### Strain along [010] under uniaxial stress and the volume per atom of FeCo2Pt (Pmm2)

Target: a volume per atom of 11.687 Å³ ± 0.008 Å³ for FeCo2Pt (Pmm2), by adjusting the strain along [010] under uniaxial stress. Calculations: EAM, LAMMPS. Settings available for runs: 0, +0.8, +1.6 and +2.4 %. Intermediate values are not covered.

The search begins at 0 %, with a result of 11.601 Å³. Stretching a crystal usually gives it more volume. With the value so far too low, the search continues at +1.6 %, which yields 11.669 Å³.

Not far enough yet. Going further, to +2.4 %, gives 11.709 Å³. No setting reaches the target. +1.6 % and +2.4 % are neighbouring settings whose results bracket 11.687 Å³, but neither lies within the tolerance. The closer one is +1.6 %, with 11.669 Å³. A straight line between the two results reaches the target at about +1.96 %.